**Search over the biaxial strain in the (001) plane for a specified density in Ti3Al5 (Pmmm)**

For Ti3Al5 (Pmmm), we look for the biaxial strain in the (001) plane giving a density of 3.48 g/cm³, accepting results within 0.01 g/cm³. The calculations use PBE in VASP. The permitted settings are fixed at -1.5, 0, +1.5 and +3 %, and no other values can be requested.

Starting at 0 % gives a value of 3.60 g/cm³. Because stretching a crystal usually lowers its density and the current value is too high, the workflow selects +1.5 % as the next setting. It returns 3.53 g/cm³. The last two runs, joined by a straight line, point to about +2.6 %. Running at the nearest available setting, +3 %, gives 3.47 g/cm³. As this falls within the tolerance, the search is complete after three runs.